We seek the strain along [111] under uniaxial stress at which La2Zr2O7 (Fd-3m) attains a uniaxial stress of 1.2 GPa to within 0.2 GPa, determining it through PET-OMat-S calculations in UPET. Only the settings -1, -0.5, +0.5 and +1 % are accessible to the calculations, which restricts the comparison to these points.

Starting at +1 %, one obtains 2.1 GPa.

The result so far was too high, and since more stretching needs more tensile stress, the next run used -0.5 %, which gave -1.1 GPa.

Linear estimation from the two most recent results places the target near +0.58 %. The closest setting on offer is +0.5 %, where the result is 1.1 GPa.

Since 1.1 GPa, obtained at +0.5 %, meets the target of 1.2 GPa, the search concludes after three runs.

Each of the calculations discussed above is listed in the table that follows, in the order in which it was run.

| strain (%) | uniaxial stress (GPa) |
|---|---|
| 1 | 2.1 |
| -0.5 | -1.1 |
| 0.5 | 1.1 |